Search among crystals that contain yttrium for a target maximum zone-centre phonon frequency without LO shift

Target: a maximum zone-centre phonon frequency without LO shift of 308.2 cm⁻¹ (within 20.0 cm⁻¹) among 15 crystals that contain yttrium. Candidates are calculated one at a time with PET-OMAD-S using UPET.

The table lists the mean nearest-neighbour distance of every candidate, taken from earlier calculations.

<table>
<tr><th>candidate</th><th>structure</th><th>mean nearest-neighbour distance (Å)</th></tr>
<tr><td>YSc4N5</td><td>C2/m</td><td>2.22</td></tr>
<tr><td>Y6AlInN8</td><td>C2/m</td><td>2.32</td></tr>
<tr><td>YGa2In3N6</td><td>Amm2</td><td>2.14</td></tr>
<tr><td>YGa2N3</td><td>P-3m1</td><td>2.20</td></tr>
<tr><td>YScGa2N4</td><td>Cm</td><td>2.10</td></tr>
<tr><td>LiYAuP2</td><td>Pmmm</td><td>2.54</td></tr>
<tr><td>YScInN3</td><td>Imm2</td><td>2.28</td></tr>
<tr><td>YSc2Al3N6</td><td>P3m1</td><td>2.14</td></tr>
<tr><td>YSc2N3</td><td>I4/mmm</td><td>2.21</td></tr>
<tr><td>YHg</td><td>CsCl type</td><td>3.17</td></tr>
<tr><td>Y3GaIn2N6</td><td>P4mm</td><td>2.22</td></tr>
<tr><td>NaYO2</td><td>R-3m</td><td>2.34</td></tr>
<tr><td>YAlInP3</td><td>I4mm</td><td>2.58</td></tr>
<tr><td>YInSb2N4</td><td>Pmm2</td><td>2.25</td></tr>
<tr><td>YGaInN3</td><td>Imm2</td><td>2.21</td></tr>
</table>

Within crystals that contain yttrium, earlier data link a larger mean nearest-neighbour distance with a lower maximum zone-centre phonon frequency without LO shift in most cases. This guides the choice, and the rule is not applied beyond crystals that contain yttrium.

Starting with Y3GaIn2N6, the calculated maximum zone-centre phonon frequency without LO shift is 757.9 cm⁻¹. This is too high, so a crystal with a larger mean nearest-neighbour distance is next: YHg, with 3.17 Å. It gives 100.1 cm⁻¹. Below target, so a smaller mean nearest-neighbour distance is needed. YAlInP3, at 2.58 Å, gives 319.0 cm⁻¹. With this result the crystal meets the target of 308.2 cm⁻¹, after three runs in all.